Among 14 crystals that contain silicon, we are looking for one whose mean nearest-neighbour distance is 1.917 Å, to within 0.040 Å. Each candidate is calculated in turn with PBE in the unnamed code.

Here is the mean atomic mass of each candidate, known before the search begins.

```
candidate           mean atomic mass (u)
Ti2Ta2NbSi5 (R3m)                  69.10
HfSi3O8 (Immm)                     32.56
SiCO4 (C222_1)                     17.35
Si2Ge3Sn3 (P3m1)                   78.77
Zr3HfSi4S4 (I4mm)                  57.73
SiO2 (P6_222)                      20.03
Si7GeC8 (R3m)                      22.83
Si3Ge10Sn3 (Imm2)                  72.92
Ni7IrSi6Ge2 (Pm)                   57.30
SrAl2GaSi (P-3m1)                  47.88
Ni2Pd2SiGe (P-6m2)                 71.82
ZrSi6C7 (R3m)                      24.56
NiCuSi4 (R-3m)                     39.10
TiNi2PtSi4 (Pm)                    59.08
```

For crystals that contain silicon, earlier results point to a simple trend: the mean atomic mass and the mean nearest-neighbour distance tend to rise together, so a higher mean atomic mass mostly means a larger mean nearest-neighbour distance. That trend guides our choice.

First up is Si3Ge10Sn3. Its mean nearest-neighbour distance is 2.475 Å.

We are too high, which points to a crystal with a lower mean atomic mass. With 39.10 u, NiCuSi4 fits, and it gives 2.380 Å.

That is too high, so next we take a crystal with a lower mean atomic mass: SiCO4, whose mean atomic mass is 17.35 u. It gives 1.431 Å.

A linear estimate from the last two results suggests a mean atomic mass of roughly 28.49 u. ZrSi6C7, with 24.56 u, is the nearest candidate left, and its result is 1.919 Å.

This is the crystal we were looking for.